Searching among crystals that contain aluminium for a target maximum zone-centre phonon frequency without LO shift

Which of 13 crystals that contain aluminium has a maximum zone-centre phonon frequency without LO shift of 361.63 cm⁻¹, within 10.00 cm⁻¹? The maximum zone-centre phonon frequency without LO shift is calculated for one candidate at a time with PET-OMat-S in UPET. For each candidate, the mean nearest-neighbour distance from earlier calculations is given in the table below.

```
candidate             mean nearest-neighbour distance (Å)
Al2BSbAs2 (P3m1)                                   2.3835
Al4SbPN2 (Pmm2)                                    2.1472
AlSb (Pa-3)                                        2.6674
Al3CoN (R3m)                                       1.8983
V2AlC (R3m)                                        2.1991
Al2SbP (R3m)                                       2.4670
AlB3As4 (P-43m)                                    2.1790
Al3Sn (I4/mmm)                                     3.0322
AlCoPt2 (R3m)                                      2.5478
Al6AsP5 (Pmm2)                                     2.3912
AlRh (WC type)                                     2.5696
AlAgTeS (I2_12_12_1)                               2.4738
Al4CdAs4Se (R3m)                                   2.4896
```

The choice of the next candidate follows a tendency seen in earlier results for crystals that contain aluminium, where a larger mean nearest-neighbour distance mostly goes with a lower maximum zone-centre phonon frequency without LO shift.

For AlRh, the first candidate, the maximum zone-centre phonon frequency without LO shift comes out as 348.97 cm⁻¹. With the result below the target, we continue with Al4CdAs4Se, whose mean nearest-neighbour distance is smaller at 2.4896 Å. It gives 378.24 cm⁻¹. From the last two results, a linear estimate suggests a mean nearest-neighbour distance of about 2.5350 Å. We therefore calculate AlCoPt2, whose mean nearest-neighbour distance of 2.5478 Å is the closest left, and obtain 360.35 cm⁻¹. The search thus ends with this crystal, which meets the target within the tolerance.